Using PBEsol in VASP, we looked for the strain along [100] under uniaxial stress at which the transverse strain of Mg3HgTe3S (Pmm2) comes to −0.36 %, allowing a deviation of 0.03 %. The available runs are restricted to -1, -0.5, +0.5 and +1 %, and intermediate settings were not computed.

The first run, at −0.5 %, gives 0.17 %. Given that a crystal that is stretched in one direction usually shrinks across it, a value that is too high points toward +1 %, and the run there gave −0.35 %. With this the target of −0.36 % is met within the tolerance, and the search is complete.